This section searches for the strain along [100] under uniaxial stress that gives Ga2InP3 (Cm) a band gap of 1.003 eV, within 0.001 eV, using LDA in CP2K 2026.2. Runs are limited to 0, +0.75, +1.5 and +2.25 %, and no other setting can be chosen.

The first run, at +2.25 %, gives 0.917 eV.

Since the first run already sat at one end of the range and fell short, the search can only continue in one direction. The next run uses +1.5 % and returns 0.967 eV.

A straight line through the last two runs reaches the target at about +0.96 %. The nearest setting available is +0.75 %, which gives 1.003 eV.

The result is within the tolerance, which ends the search.